Cd2TeS (P3m1): choosing the biaxial strain in the (0001) plane to obtain a given density

The question is at which biaxial strain in the (0001) plane the density of Cd2TeS (P3m1) reaches 5.40 g/cm³, to within 0.01 g/cm³. Calculations with CP2K at the LDA level are used to answer it. Calculations are, however, available only at 0, +1, +2 and +3 %, so the answer must be drawn from these settings alone.

At 0 %, the calculation yields 5.55 g/cm³. +1 % is the setting taken next. The reasoning is straightforward: the value is at present too high, and stretching a crystal usually lowers its density. At +1 % the calculation gives 5.48 g/cm³. Taking the last two results to lie on a straight line gives an estimate of about +2.1 %, and the run is made at the nearest available setting, +2 %. It gives 5.42 g/cm³. The direction was correct and the distance insufficient. A run at +3 %, further along, gives 5.36 g/cm³. No setting meets the requirement. The target of 5.40 g/cm³ lies between the results for +2 % and +3 %, which are neighbouring settings, but neither result is within the tolerance. The closer of the two is +2 %, with 5.42 g/cm³. Linear interpolation between them reaches the target at about +2.3 %.